The candidates are 12 crystals of space group Cm. The goal is a longitudinal speed of sound of 5.36 km/s, within 0.10 km/s. Each candidate is calculated separately with PET-MAD-S 1.6 in UPET 0.3.1. The following table lists the mean atomic mass of the candidates, which is already known.

<table>
<tr><th>candidate</th><th>mean atomic mass (u)</th></tr>
<tr><td>AlGa3Bi3P</td><td>111.76</td></tr>
<tr><td>Zn3Hg5Se4S4</td><td>102.70</td></tr>
<tr><td>ZrSnSe2S2</td><td>72.00</td></tr>
<tr><td>Mg2ZnCd2Hg3Te8</td><td>122.59</td></tr>
<tr><td>Ga7Sb3P4</td><td>69.80</td></tr>
<tr><td>Si4GeC5</td><td>24.50</td></tr>
<tr><td>LiAgF2</td><td>38.20</td></tr>
<tr><td>AlInBP3</td><td>40.92</td></tr>
<tr><td>YAlIn2N4</td><td>50.19</td></tr>
<tr><td>GaIn4Sb5</td><td>113.78</td></tr>
<tr><td>HfTa2Nb3C6</td><td>74.26</td></tr>
<tr><td>W3Si5Ge</td><td>84.95</td></tr>
</table>

In earlier results for crystals of space group Cm, the mean atomic mass and the longitudinal speed of sound mostly move in opposite directions. Candidates with a higher mean atomic mass are therefore expected to have a lower longitudinal speed of sound. This guides the choice.

The search starts with Si4GeC5. The result is 10.60 km/s.

The value is too high. Zn3Hg5Se4S4 is calculated next, because its mean atomic mass of 102.70 u is higher. The result is 3.39 km/s.

The last two results define a straight line in mean atomic mass. This line meets the target near 81.33 u. W3Si5Ge is nearest to that, at 84.95 u, and gives 6.37 km/s.

The interval for the wanted mean atomic mass is now bounded by 84.95 u and 102.70 u. This interval follows from the results so far and the search rule. No untried candidate lies inside it, so the search ends here. In total, three runs were made. The nearest value came from W3Si5Ge, at 6.37 km/s.